Finding among films with (11-20) faces a crystal with a given ionisation energy

The aim is to find, among 10 films with (11-20) faces, a crystal with an ionisation energy of 6.2 eV, accepted within 0.1 eV. Each candidate is calculated separately with LDA, using CP2K 2026.2. The crystal structures used here were relaxed beforehand with r2SCAN. For each candidate, the band gap is already known from previous calculations and is listed below.

| candidate | crystal structure | film | band gap (eV) |
|---|---|---|---|
| Pb5Se2S3(11-20) | R-3m | 8.5 Å | 1.07 |
| TiSi3C4(11-20) | P3m1 | 7.8 Å | 0.72 |
| MgZn2Se3(11-20) | P3m1 | 8.1 Å | 2.01 |
| GaInSb2(11-20) | R3m | 8.9 Å | 0.61 |
| GaAlP2(11-20) | P3m1 | 9.6 Å | 1.64 |
| Mg3Se2S(11-20) | P3m1 | 8.3 Å | 2.68 |
| CdPbTeSe(11-20) | R3m | 4.3 Å | 1.59 |
| ZnS(11-20) | R3m | 5.7 Å | 2.55 |
| Cd3SeS2(11-20) | P-3m1 | 3.9 Å | 0.94 |
| Mg2PCl(11-20) | P-6m2 | 9.0 Å | 1.41 |

Among films with (11-20) faces, a larger band gap has mostly gone with a higher ionisation energy in earlier results. This trend guides the choice of candidates.

For the first candidate, GaInSb2(11-20), the calculation gives 4.7 eV. To bring the value up, the next candidate should have a larger band gap. The choice is ZnS(11-20), at 2.55 eV, which gives 6.2 eV. This crystal is the one that was looked for, so the search ends here.